The biaxial strain in the (001) plane is sought at which ScRu (CsCl type) has a basal-plane Drude plasma energy of 7.60 eV, to within 0.01 eV. The basal-plane Drude plasma energy is calculated with LDA using VASP. Calculations are available only at the following settings: -1, -0.5, +0.5 and +1 %.

A first calculation at -0.5 % gives 7.71 eV. The value is too high. One run does not indicate the direction, so a second run follows at +1 %, giving 7.57 eV.

The linear estimate from the last two runs is about +0.68 %. The run is made at +0.5 %, the nearest available setting, and gives 7.60 eV. This meets the target: at +0.5 %, the value is 7.60 eV, found after three runs.